Task: search 13 crystals that contain phosphorus for a maximum atomic spin moment of 1.1 μB within 0.2 μB, running PBE+U in VASP for one candidate at a time. From earlier calculations, the candidates have the following values of volume per atom.

```
candidate           volume per atom (Å³)
Sr2VP2O9 (Cc)                       12.5
Gd3Ag2P4 (Pnnm)                     21.9
LiCoP2O7 (P1)                       10.6
Sr2NiP2O8 (C2/m)                    14.8
Ca2CrP2O9 (P2_1/m)                  12.3
Gd2AlAu7P3 (I-4m2)                  19.5
EuGe2SnP3 (Pmc2_1)                  23.8
MnSbPO5 (C2/m)                      12.6
NaCrP2O7 (P2_1)                     12.3
Na2MnP2O7 (Imma)                    15.8
KEu2GaP2 (Ibam)                     27.2
Eu2Au12As6P (P-3)                   20.9
LaGd2Ni4P4 (Immm)                   16.5
```

For crystals that contain phosphorus, earlier results show that those with a larger volume per atom mostly have a larger maximum atomic spin moment, so the choice follows volume per atom.

First, Sr2NiP2O8. Its maximum atomic spin moment comes out as 1.8 μB.

Since the value is too high, Sr2VP2O9 follows, its volume per atom being smaller at 12.5 Å³. It yields 1.1 μB.

This is the one looked for. It agrees with 1.1 μB within the tolerance.